A step-by-step search among crystals of three elements for a target mean nearest-neighbour distance

The target is a mean nearest-neighbour distance of 1.99 Å, with a tolerance of 0.03 Å. There are 12 crystals of three elements to choose from. We calculate them one at a time, with CHGNet 0.3.0 in the chgnet package.

Each candidate has a known mean atomic mass. The following table lists them.

```
candidate                 mean atomic mass (u)
RbCoCl3 (P6_3/mmc)                       50.15
Zr5HfN6 (C2/m)                           59.89
MnCO3 (R-3c)                             22.99
Al3As2P (Imm2)                           43.63
YTiO3 (cubic perovskite)                 36.95
HfTaN2 (P-6m2)                           96.86
TiPdGe (P-62m)                           75.64
Pb2TeS (P4/nmm)                         143.51
LiMnO2 (P-1)                             23.47
ZrHfO2 (P321)                            75.43
TaSbO5 (I4mm)                            54.67
HfNb3O8 (Pmm2)                           48.77
```

Here is a useful pattern from earlier results. Among crystals of three elements, the mean nearest-neighbour distance is mostly larger when the mean atomic mass is higher. This guides the search. First we calculate TiPdGe. The result is 2.59 Å. The result is above what we want. We turn to MnCO3, which has a lower mean atomic mass of 22.99 u. Its calculation gives 1.49 Å. A straight line through the last two results puts the target at a mean atomic mass of about 46.92 u. Of the remaining candidates, HfNb3O8 comes nearest (48.77 u), and it gives 2.04 Å. A linear estimate from the last two results places the target near a mean atomic mass of 46.43 u. The closest remaining candidate is Al3As2P, at 43.63 u, giving 2.41 Å. The result for Al3As2P is a surprise. It lies further from the target, although the mean atomic mass suggested otherwise. The mean atomic mass is not the only factor. The search continues. To bring the value down, LiMnO2 (mean atomic mass 23.47 u, so lower) is tried: 2.00 Å. Here we have found the crystal we were looking for. No more candidates need checking.